I search 11 crystals that contain iodine for a band gap of 1.8 eV, within 0.1 eV. Each candidate gets its own revTPSS calculation in VASP.

Earlier calculations give the mean nearest-neighbour distance for each candidate, listed below.

\begin{tabular}{lr}
\hline
candidate & mean nearest-neighbour distance (Å) \\
\hline
Na4AsI (I4/mmm) & 3.1649 \\
Cs2PtI6 (Fm-3m) & 3.0007 \\
CsPbI2Cl (Pmmm) & 3.2554 \\
CsGeI2Cl (Pmmm) & 3.0598 \\
RbPbI2Br (Pmmm) & 3.3046 \\
CsSnI2Cl (Pmmm) & 3.2067 \\
Cs2HfI6 (Fm-3m) & 3.1436 \\
BaSrIN (R3m) & 2.9154 \\
Ti4P2IBr (P-6m2) & 2.5518 \\
NaI (rock salt) & 3.2423 \\
Ti2PI (P-6m2) & 2.5831 \\
\hline
\end{tabular}

Earlier results for crystals that contain iodine show that those with a larger mean nearest-neighbour distance mostly have a larger band gap, and I use that to guide the choice.

My first calculation is for BaSrIN and gives 1.5 eV.

That is too low, so I take a crystal with a larger mean nearest-neighbour distance next: Cs2PtI6, whose mean nearest-neighbour distance is 3.0007 Å. It gives 0.7 eV.

The result for Cs2PtI6 moves away from the target, against the rule of thumb, so the mean nearest-neighbour distance is not all that counts. Since the result lies below the target, I pick NaI, whose mean nearest-neighbour distance is larger at 3.2423 Å. It gives 4.0 eV.

The linear estimate from the last two results points to a mean nearest-neighbour distance of about 3.0812 Å. CsGeI2Cl is nearest among those left, with 3.0598 Å, and comes out at 1.9 eV.

This lies within the tolerance, so the search ends with this crystal after four runs.